Which of the bismuth-doped crystals has the change in volume per atom we want

We're looking through 13 bismuth-doped crystals for a change in volume per atom of 1.616 %, with a tolerance of 0.200 %. The change in volume per atom of each candidate is calculated with PBEsol in the unnamed code as we go.

So we start from what earlier calculations give for the distance to the site's neighbours of each candidate:

```
candidate   crystal structure                      defect  mean distance to neighbours (Å)
Ga4SnSb2Te              I-42m  Bi-doped, cell of 32 atoms                            2.726
CdCu2GeS4              Pmn2_1  Bi-doped, cell of 32 atoms                            2.617
MgAu2Sn2Pb                R3m  Bi-doped, cell of 24 atoms                            3.229
SrTiO3                 I4/mcm  Bi-doped, cell of 40 atoms                            2.142
KAuS                     Cmcm  Bi-doped, cell of 24 atoms                            2.647
HfTi3N4                  Cmmm  Bi-doped, cell of 32 atoms                            2.330
W2Mo3Si3                 Ibam  Bi-doped, cell of 32 atoms                            2.706
CdHg4Te5                I-4m2  Bi-doped, cell of 30 atoms                            3.030
MoN                   WC type  Bi-doped, cell of 36 atoms                            2.396
Sr2VO4                 I4/mmm  Bi-doped, cell of 35 atoms                            2.218
Ba2CuHgS4              P4/mmm  Bi-doped, cell of 32 atoms                            2.581
ThGeSe                 I4/mmm  Bi-doped, cell of 30 atoms                            3.083
SrCuO2                 P4/mmm  Bi-doped, cell of 32 atoms                            2.175
```

Here is what guides the choice: among bismuth-doped crystals, a larger distance to the site's neighbours mostly goes with a smaller change in volume per atom, going by earlier results.

The first candidate is Bi-doped KAuS, and it gives 3.389 %. The result exceeds the target, and the search turns to a larger distance to the site's neighbours. The choice is Bi-doped CdHg4Te5, at 3.030 Å, which yields 2.565 %. That is too high, so a crystal with a larger distance to the site's neighbours comes next: Bi-doped MgAu2Sn2Pb, with a distance to the site's neighbours of 3.229 Å. It gives -0.109 %. A straight line through the last two results puts the target at a distance to the site's neighbours of about 3.101 Å. Of the candidates left, Bi-doped ThGeSe is nearest, at 3.083 Å, and gives 1.345 %. Between 3.030 Å and 3.083 Å: that's the distance to the site's neighbours the wanted crystal should have, judging by the results and the rule we followed. Unfortunately, none of the untried candidates has a distance to the site's neighbours in that interval, so there's nothing left to pick. Of the four runs we made, the one that got nearest was for Bi-doped ThGeSe, at 1.345 %.